### Picking one of the crystals that contain lanthanum by its formation energy

There are 9 crystals that contain lanthanum to choose from. The target is a formation energy of −3.2480 eV/atom, with a tolerance of 0.1000 eV/atom. The candidates are calculated one after another with revTPSS in VASP. The next table shows one value per candidate. It is the volume per atom, taken from earlier calculations.

| candidate | structure | volume per atom (Å³) |
|---|---|---|
| KLaSn2O6 | P4/mmm | 13.714 |
| LaYAl2O6 | I-42m | 10.547 |
| LaZn3Si2 | P6/mmm | 17.363 |
| KLaTi2O6 | P4/mmm | 12.086 |
| LaPd5 | P6/mmm | 18.044 |
| LaScAl2O6 | Imm2 | 10.339 |
| LaYAl2O6 | P-3m1 | 12.716 |
| LaAl2BiO6 | I-42m | 10.846 |
| LaFeO3 | R3m | 12.079 |

We use a trend to guide the search. For crystals that contain lanthanum, earlier results link a larger volume per atom to a higher formation energy in most cases.

I started with LaPd5. The calculation gives −0.5144 eV/atom.

This result is too high. So the next candidate should have a smaller volume per atom. I chose LaFeO3, with a volume per atom of 12.079 Å³. It gives −2.3940 eV/atom.

Since the value is too high, the search moves to a smaller volume per atom. The next candidate is LaScAl2O6, with 10.339 Å³. It gives −3.2969 eV/atom.

The result lies within the tolerance. This crystal is the answer, found after three runs.